The Debye temperature should be 237.6 K, within 20.0 K. Candidates: 10 crystals of three elements, calculated in turn with SevenNet-0 in SevenNet. From earlier calculations, the volume per atom of each candidate is known:

| candidate | structure | volume per atom (Å³) |
|---|---|---|
| Ti2N2O | Cmc2_1 | 16.487 |
| Mg5Sn2O7 | C2/m | 12.939 |
| ZnCdO2 | P-4m2 | 14.584 |
| Co3RuSi8 | R-3m | 13.418 |
| MgAuSn | P6_3mc | 22.874 |
| Pd6Si2Ge | P-62c | 14.926 |
| NiRuSi4 | R-3m | 14.306 |
| B2AsP | P-4m2 | 12.835 |
| Mn3CoB4 | Pm | 8.120 |
| NbRh6Mo | P-6m2 | 14.720 |

In earlier results for crystals of three elements, volume per atom and Debye temperature mostly move in opposite directions: a larger volume per atom goes with a lower Debye temperature. The next candidate is chosen on that basis.

Run 1, Mg5Sn2O7: 422.7 K. To bring the value down, Pd6Si2Ge is chosen for its larger volume per atom (14.926 Å³). Result: 224.8 K. That is within the tolerance around the target of 237.6 K, so this crystal is the answer. The search took two runs.